### Screening of crystals that contain selenium for a target minimum direct gap

To identify which of 8 crystals that contain selenium reaches a minimum direct gap of 1.581 eV within 0.050 eV, the minimum direct gap is calculated candidate by candidate with LDA as implemented in CP2K.

The formation energy of each candidate, known from earlier calculations, is listed in the following table.

```
candidate    structure  formation energy (eV/atom)
Hg2Pb2Te3Se         Pm                      -0.221
Sn4Se3S5           R3m                      -0.417
ZnCdSeS            R3m                      -0.687
Y2Se3            P-3m1                      -1.813
Mg6Te5Se          P3m1                      -0.866
Zn2SeS              Cm                      -0.801
In8Se7S             Pm                      -0.510
SnPbSeC           P3m1                       0.598
```

Earlier results indicate that, within crystals that contain selenium, the minimum direct gap mostly falls as the formation energy rises: those with a higher formation energy have a smaller minimum direct gap. The search was directed on this basis. The first candidate is Mg6Te5Se, for which a minimum direct gap of 1.777 eV is obtained. The result lies above the target. Accordingly, ZnCdSeS, whose formation energy of -0.687 eV/atom is higher, is calculated next and gives 0.979 eV. A straight-line estimate through the latest two results gives a formation energy of about -0.822 eV/atom. Of the candidates not yet calculated, Zn2SeS lies nearest, at -0.801 eV/atom, and yields 1.566 eV. The target of 1.581 eV is reached within the tolerance, and the search was completed after three runs with this crystal.